## Target volume per atom of AlInTe3 (P6_3/mmc) and the pressure that yields it

Calculations with PBE in GPAW determine at which pressure the volume per atom of AlInTe3 (P6_3/mmc) comes to 31.0 Å³ within 0.2 Å³. The available settings are limited to 0, 2, 4 and 6 GPa.

We start at 0 GPa and obtain 32.3 Å³. The current value is too high. Since pressure lowers the volume per atom, the next run uses 4 GPa and gives 29.8 Å³. A linear estimate from the last two runs places the target near 2.1 GPa. We run the closest available setting, 2 GPa, and obtain 30.9 Å³. The search therefore ends after three runs, since the result falls within the tolerance.